Finding a crystal with a wanted formation energy among crystals that contain manganese

The task is to find which of 12 crystals that contain manganese comes to a formation energy of −0.44 eV/atom, allowing 0.08 eV/atom. The candidates are calculated with PW91 in SIESTA 5.4.2, one at a time.

The table below lists the known mean atomic mass for each of the candidates.

| candidate | structure | mean atomic mass (u) |
|---|---|---|
| MnFeRh2 | P4/mmm | 79.2 |
| MnCoCu2O4 | I-4m2 | 38.1 |
| La2MnGa6 | Fm-3m | 83.5 |
| MnFePt2 | Pmmm | 125.2 |
| Mn3Si | Cu3Au type | 48.2 |
| Li2MnN2 | P-3m1 | 19.4 |
| MnCoPdPt5 | Pmm2 | 149.5 |
| LiMnPO4 | Pnma | 22.4 |
| Mn2PI | P-6m2 | 66.9 |
| MnInO3 | P6_3/mmc | 43.6 |
| MnCoCu5Pd | Pmm2 | 67.3 |
| LiMnPO4 | Fdd2 | 22.4 |

The choice of candidates was guided by a trend seen in earlier results for crystals that contain manganese: those with a higher mean atomic mass mostly have a higher formation energy.

1. La2MnGa6 is calculated first, with a result of −0.55 eV/atom.
2. This is too low, so the next candidate has a higher mean atomic mass: MnFePt2, with 125.2 u. It gives −0.41 eV/atom.

This is within the tolerance of the target, so this crystal is the one that was looked for.